Using SIESTA with PBE, the workflow calculates the mean nearest-neighbour distance of 12 crystals that contain indium one by one until it finds a value of 2.805 Å, within 0.050 Å. The mean atomic mass of every candidate is already known and is listed in the table below.

<table>
<tr><th>candidate</th><th>mean atomic mass (u)</th></tr>
<tr><td>AlIn4As4P (I4mm)</td><td>81.7</td></tr>
<tr><td>Zn4GaInOs2 (R-3m)</td><td>103.3</td></tr>
<tr><td>Al4In4SbAs3P4 (Cm)</td><td>64.9</td></tr>
<tr><td>InRh (CsCl type)</td><td>108.9</td></tr>
<tr><td>AlGaInN3 (P2_1)</td><td>42.3</td></tr>
<tr><td>Na8Li3InPb4 (P-6m2)</td><td>71.8</td></tr>
<tr><td>In4Ag (Ccce)</td><td>113.4</td></tr>
<tr><td>Al2Ga5InP8 (I-4)</td><td>47.8</td></tr>
<tr><td>Al2In3Sb2P3 (Cm)</td><td>73.5</td></tr>
<tr><td>AlInO3 (cubic perovskite)</td><td>38.0</td></tr>
<tr><td>Sr2InCdBi4 (I-4m2)</td><td>154.8</td></tr>
<tr><td>LiInSe2 (R-3m)</td><td>69.9</td></tr>
</table>

Earlier results for crystals that contain indium indicate that a higher mean atomic mass mostly goes with a larger mean nearest-neighbour distance, and the workflow uses this to choose among the candidates.

Beginning with In4Ag, the workflow obtains a mean nearest-neighbour distance of 2.922 Å.

Since the result lies above the target, a crystal with a lower mean atomic mass is taken next: Zn4GaInOs2, at 103.3 u, which gives 2.636 Å.

From the last two points, a linear estimate suggests a mean atomic mass of roughly 109.3 u. The candidate nearest to this is InRh, with 108.9 u, and its result is 2.819 Å.

This crystal satisfies the target within the tolerance, which ends the search after three runs.